This entry records a search among 9 crystals of space group Pmmm that contain sulfur for one with a volume per atom of 28.472 Å³, to within 0.300 Å³. Candidates are calculated one after another using PET-OMat-S in UPET. For all candidates, the mean atomic mass is available in advance. The values are as follows.

```
candidate     mean atomic mass (u)
LiSbS2                        48.2
Pb4TeSe2S                    143.3
Ge4TeSe2S                     76.0
Sn4TeSe2S                     99.1
Sn2Pb2TeSe2S                 121.2
Sn3PbTeSe2S                  110.1
Ta2NbVS8                      63.5
Pb2SeS                       131.4
CdSnS2                        73.8
```

In earlier work on crystals of space group Pmmm that contain sulfur, crystals with a higher mean atomic mass have mostly shown a larger volume per atom. The next candidate is chosen with this in mind.

Starting with Ge4TeSe2S, the result was 23.185 Å³. As the value is too low, the search moved to a higher mean atomic mass, choosing Sn2Pb2TeSe2S (121.2 u). The calculation gave 29.592 Å³. A linear estimate from the last two results placed the target at a mean atomic mass of about 113.3 u. The nearest candidate left was Sn3PbTeSe2S (110.1 u), which gave 28.828 Å³. Drawing a straight line through the previous two results pointed to a mean atomic mass of about 104.9 u. Among those left, Sn4TeSe2S (99.1 u) was closest. Its result was 28.302 Å³. This identifies the crystal in question, and no further candidates were examined.